### Determination of the strain along [0001] under uniaxial stress yielding a specified band gap for Sc2Al2In3N7 (R3m)

A band gap of 1.58 eV, within 0.01 eV, was sought for Sc2Al2In3N7 (R3m) by varying the strain along [0001] under uniaxial stress. All runs were performed with PBEsol in Quantum ESPRESSO. Calculations can be performed only at the following settings: 0, +0.5, +1 and +1.5 %.

At 0 %, the first calculation yielded 1.68 eV. With the first run placed at the end of the range and its value found to be too high, the settings on one side were excluded. The calculation at +0.5 % followed and gave 1.63 eV. A linear estimate from the last two runs places the target near +1.00 %. The run was made at +1 %, the closest setting available, and gave 1.58 eV. The target of 1.58 eV was thus met within the tolerance, and no further runs were made.